## Target density for Nb2CN (Imm2): search over biaxial strain in the (010) plane

For Nb2CN (Imm2), the biaxial strain in the (010) plane giving a density of 7.67 g/cm³ within 0.04 g/cm³ is located by calculations with PBE in CP2K. Runs can be performed at -1.5, 0, +1.5 and +3 %, and at no other setting.

Starting at 0 %, the calculation returns 7.75 g/cm³.

It is known that stretching a crystal usually lowers its density. As the value was too high, the search moved to +1.5 %, and the result was 7.55 g/cm³. The search ends without a match. The settings 0 % and +1.5 % are adjacent, and their results bracket the target of 7.67 g/cm³, yet both fall outside the tolerance. The closest result, 7.75 g/cm³, belongs to 0 %. A straight line between the two results meets the target at approximately +0.6 %.